**Finding the pressure at which WO3 (Cmcm) has the required volume per atom**

The aim is to find the pressure at which the volume per atom of WO3 (Cmcm) comes to 13.70 Å³, within 0.04 Å³, using PBEsol calculations in the unnamed plane-wave code. The accessible settings are limited to -1, 0, 0.3, 0.7, 1.5, 3, 5, 7.5 and 10 GPa, and no intermediate values can be run.

The first run, at 0 GPa, gives 13.92 Å³. Physically, pressure lowers the volume per atom. The value so far being too high, the next run uses 0.7 GPa and produces 13.86 Å³. Drawing a straight line through the last two results points to about 2.57 GPa. At 3 GPa, the nearest setting available, the result is 13.68 Å³. That result lies within the tolerance, so the search stops here after three runs.